Which of 10 crystals of four elements has a maximum zone-centre phonon frequency without LO shift of 421.62 cm⁻¹, within 7.00 cm⁻¹? The maximum zone-centre phonon frequency without LO shift is calculated with Stillinger-Weber in LAMMPS, one candidate at a time.

Each candidate's bulk modulus is known from earlier calculations and appears in the following table.

```json
[
  {"candidate": "ZnCd3Te2Se2", "structure": "P3m1", "bulk modulus (GPa)": 49},
  {"candidate": "ZnCd2HgS4", "structure": "P3m1", "bulk modulus (GPa)": 73},
  {"candidate": "Zn4HgSe2S3", "structure": "Cm", "bulk modulus (GPa)": 77},
  {"candidate": "Zn3CdHgS5", "structure": "R3m", "bulk modulus (GPa)": 84},
  {"candidate": "Zn3Hg3TeS5", "structure": "P3m1", "bulk modulus (GPa)": 88},
  {"candidate": "Zn2Cd2HgS5", "structure": "R3m", "bulk modulus (GPa)": 78},
  {"candidate": "Zn6TeSe4S", "structure": "P3m1", "bulk modulus (GPa)": 80},
  {"candidate": "Cd3Hg2Te3Se2", "structure": "R3m", "bulk modulus (GPa)": 46},
  {"candidate": "ZnCdHg2S4", "structure": "Cm", "bulk modulus (GPa)": 67},
  {"candidate": "Zn3Cd3Te4S2", "structure": "Pm", "bulk modulus (GPa)": 60}
]
```

Earlier results for crystals of four elements show that those with a higher bulk modulus mostly have a higher maximum zone-centre phonon frequency without LO shift, and this guides the choice.

The search starts with Zn4HgSe2S3, which gives 456.03 cm⁻¹. Too high, so the search moves to a lower bulk modulus. ZnCd2HgS4, at 73 GPa, gives 444.57 cm⁻¹. Linear estimate from the last two results: a bulk modulus of about 65 GPa. The closest remaining candidate is ZnCdHg2S4, at 67 GPa, giving 423.19 cm⁻¹. It is therefore the crystal that was sought, and no further candidates need checking.